At which biaxial strain in the (0001) plane does the band gap of Cs4TaBiCl12 (R-3m) reach 3.002 eV, within 0.004 eV? This is answered with PBE0@PBE calculations in GPAW 26.7.0. The crystal structures were relaxed beforehand with PBE, a different method from the one used for these values. The calculations are limited to -1, -0.5, 0, +0.5 and +1 %, and no other settings are possible.

At 0 % the result is 3.049 eV.

That is higher than wanted, but from one run the direction is unclear. A run at +0.5 % gives 3.070 eV.

From the last two results, a straight line meets the target at roughly −1.12 %. The run at −1 %, the closest available, gives 3.004 eV.

This is within the tolerance, so the search stops here.

The table below lists all runs described above, in the order in which they were made.

| strain (%) | band gap (eV) |
|---|---|
| 0 | 3.049 |
| 0.5 | 3.070 |
| −1 | 3.004 |